Determining the strain along [001] under uniaxial stress needed for a given minimum direct gap of TiSiO4 (P2)

We wish to determine the strain along [001] under uniaxial stress that brings the minimum direct gap of TiSiO4 (P2) to 5.823 eV, to within 0.005 eV. The calculations are made in the unnamed code with HSE06. It should be mentioned that the crystal structures were taken from an earlier relaxation with PBEsol. The available settings are limited to -3, -1.5, 0, +1.5 and +3 %, and the answer must be sought among these.

A first calculation is made at -1.5 %. The result is 5.808 eV. This is too low. Since a single run does not tell us in which direction to go, we make a second run at 0 %, which gives 5.794 eV.

A linear estimate from the last two runs places the target near -3.1 %. The closest setting we can use is -3 %, and there the result is 5.821 eV. The result meets the target of 5.823 eV within the tolerance, and no further runs are needed.

To close this part, the runs are shown once more in a single table, in the order in which they were done.

```json
[
  {"strain (%)": -1.5, "minimum direct gap (eV)": 5.808},
  {"strain (%)": 0, "minimum direct gap (eV)": 5.794},
  {"strain (%)": -3, "minimum direct gap (eV)": 5.821}
]
```